Among 8 films that contain titanium, one with an electron affinity of 3.4 eV within 0.1 eV is sought. The calculations use WC in GPAW, one candidate at a time. Before these calculations, all structures were relaxed with r2SCAN.

From earlier calculations, band gap is already known for each candidate:

```
candidate	crystal structure	film	band gap (eV)
TiSiO4(010)	Pmc2_1	15.3 Å	3.12
TiWO5(100)	Pmn2_1	9.4 Å	0.97
Sr2TiSnO6(100)	I4/m	11.2 Å	2.67
ZrTiO4(001)	P2_1	15.3 Å	2.53
TiO2(100)	rutile	9.2 Å	2.39
TiRuTe(110)	half-Heusler	10.7 Å	0.26
TiSnS4(110)	Imma	5.0 Å	0.87
TiGeO4(010)	Cmmm	13.0 Å	1.31
```

For films that contain titanium, earlier results indicate that electron affinity mostly falls where band gap is larger. The search uses this to pick candidates.

The first candidate is TiWO5(100), with an electron affinity of 5.6 eV. Since the result is above the target, TiO2(100) is chosen next for its larger band gap of 2.39 eV. Its result is 5.3 eV. Too high. Next is TiSiO4(010), whose band gap of 3.12 eV is larger, with a result of 3.4 eV. With this result the crystal that was looked for has been found.